Finding the biaxial strain in the (110) plane that gives Si2GeSn (P-4m2) a target in-plane stress

We determine the biaxial strain in the (110) plane at which Si2GeSn (P-4m2) has an in-plane stress of 1.24 GPa. The tolerance is 0.10 GPa. Calculations use r2SCAN as implemented in VASP 6.6.1. Calculations are available only at -1, -0.5, +0.5 and +1 %.

We begin with -1 %, which gives -1.40 GPa.

The current result is too low. It is known that more stretching needs more tensile stress. This points to -0.5 %, which yields -0.69 GPa.

A linear estimate from the last two runs points to about +0.86 %. We run the closest available setting, +1 %. This yields 1.30 GPa.

This is within the tolerance, so no further run is needed.